## Biaxial strain in the (11-20) plane needed for the target strain normal to the plane of In2AsN (R3m)

At which biaxial strain in the (11-20) plane does the strain normal to the plane of In2AsN (R3m) come to -1.678 %, within 0.200 %? We answer this with PET-MAD-S 1.6 calculations in UPET. At present, runs can be done only at -3, -1.5, +1.5 and +3 %.

At -3 %, the first run gives 2.732 %. So far the result is too high, and a crystal that is stretched in a plane usually gets thinner across it. The search therefore moves to +1.5 %, giving -1.217 %. The last step moved toward the target without reaching it. At +3 %, further on, the result is -2.432 %. Neither +1.5 % nor +3 %, adjacent among the available settings, comes within tolerance of the target, although -1.678 % lies between their results. The nearer one is +1.5 % (-1.217 %). Interpolating linearly, the target would be reached at about +2.1 %.